The question is simple to state: what biaxial strain in the (0001) plane gives Te (P3_221) a minimum direct gap of 0.410 eV, to within 0.010 eV? Calculations with r2SCAN in GPAW 26.7.0 provide the answer. For the structures themselves I relied on a prior relaxation with r2SCAN+D3(BJ). I can only run the calculation at the following settings: -1.6, -0.8, 0, +0.8 and +1.6 %.

The first run, at 0 %, gives 0.321 eV. This falls short of the target. To learn which way the value moves, I need a second run, and at −0.8 % I get 0.251 eV. Fitting a straight line through the two latest runs, I estimate +1.02 %. At +0.8 %, the closest setting available, the value is 0.406 eV. I have reached the target of 0.410 eV: +0.8 % gives 0.406 eV, and the search needed three runs.

The table below lists all the runs I have just described, in the order in which I made them.

```
strain (%)  minimum direct gap (eV)
0                             0.321
−0.8                          0.251
0.8                           0.406
```